Task: among 11 crystals of space group Cmmm that contain oxygen, identify one whose density is 8.9 g/cm³ to within 0.2 g/cm³. The density is obtained with optB88-vdW calculations in SIESTA 5.4.2, one crystal at a time. The table gives the known mean atomic mass of each candidate.

| candidate | mean atomic mass (u) |
|---|---|
| TiNbO4 | 34.1 |
| TiTaO4 | 48.8 |
| ScTaO4 | 48.3 |
| TaAlO4 | 45.3 |
| YTaO4 | 55.6 |
| Ta2O5 | 63.1 |
| LuTaO4 | 70.0 |
| Zn2GeO4 | 38.2 |
| Mg3ZnO4 | 25.3 |
| IrRuO4 | 59.5 |
| LaTaO4 | 64.0 |

For crystals of space group Cmmm that contain oxygen, earlier results show the density is mostly higher where the mean atomic mass is higher. That points the way. First, Mg3ZnO4: 4.3 g/cm³. Since the value falls short of the target, we choose a higher mean atomic mass: LuTaO4 (70.0 u), which gives 8.9 g/cm³. The result agrees with the target of 8.9 g/cm³ within the tolerance, so this is the crystal sought.